This search looks for a crystal with an effective hole mass of 1.8 mₑ, within 0.1 mₑ, among 9 crystals that contain bromine. Each candidate in turn gets a PBE calculation in SIESTA 5.4.2.

Earlier calculations provide the following values of the minimum direct gap for the candidates.

| candidate | structure | minimum direct gap (eV) |
|---|---|---|
| CsGeI2Br | Pmmm | 1.86 |
| K2CuBr2Cl | P3m1 | 1.45 |
| Cu4Br3Cl | Pm-3m | 1.45 |
| Rb2BrClO6 | Cm | 3.62 |
| Na3ScBr4F2 | I4/mmm | 3.60 |
| Mn2BiBr | P-6m2 | 0.39 |
| K2BrClO6 | Cm | 3.56 |
| Cs2BrClO6 | Cm | 3.71 |
| Cs3K3Br2O2 | Fmmm | 0.48 |

Among crystals that contain bromine, a larger minimum direct gap mostly goes with a larger effective hole mass, according to earlier results. The search uses this to choose among the candidates.

We start with Cs2BrClO6, which gives 2.7 mₑ.

Too high, so we turn to CsGeI2Br, whose minimum direct gap of 1.86 eV is smaller. It gives 0.4 mₑ.

The result lies below the target. We move to a larger minimum direct gap and take Rb2BrClO6 (3.62 eV), which yields 2.4 mₑ.

To bring the result down toward the target, we choose a smaller minimum direct gap: K2BrClO6 with 3.56 eV, giving 1.8 mₑ.

With this result, the crystal matches the target, and the search finishes.